For 11 crystals of space group I4_1/amd, the task is to find one whose elastic constant C33 equals 303.7 GPa within 20.0 GPa, by calculating the elastic constant C33 of single candidates in UPET with PET-OMAD-S.

Earlier calculations provide the volume per atom for every candidate, as shown below.

```
candidate,volume per atom (Å³)
ZrCO4,9.30
CaWO4,14.93
LaVO4,15.46
YVSe4,26.90
ZrSiO4,10.90
SrSi2,22.02
YVS4,23.36
Al2Mo,14.84
WB,10.29
YVO4,13.13
ZrO2,14.16
```

Among crystals of space group I4_1/amd, a larger volume per atom has mostly been found together with a lower elastic constant C33 in earlier results, and the search is guided accordingly.

1. Starting with SrSi2, a value of 157.2 GPa was obtained.
2. As the last result is too low, LaVO4, with a smaller volume per atom (15.46 Å³), was calculated next and gave 208.1 GPa.
3. Being below the target, the result points to a smaller volume per atom. For ZrSiO4 (volume per atom 10.90 Å³), the calculation gave 448.8 GPa.
4. A straight line through the last two results put the target at a volume per atom of about 13.65 Å³. Of the remaining candidates, ZrO2 came nearest (14.16 Å³) and gave 204.9 GPa.
5. A linear estimate from the last two points places the target near a volume per atom of 12.84 Å³. The closest remaining candidate is YVO4, at 13.13 Å³, which yielded 306.4 GPa.

The target of 303.7 GPa is thereby met within the tolerance, and this crystal is identified as the one sought.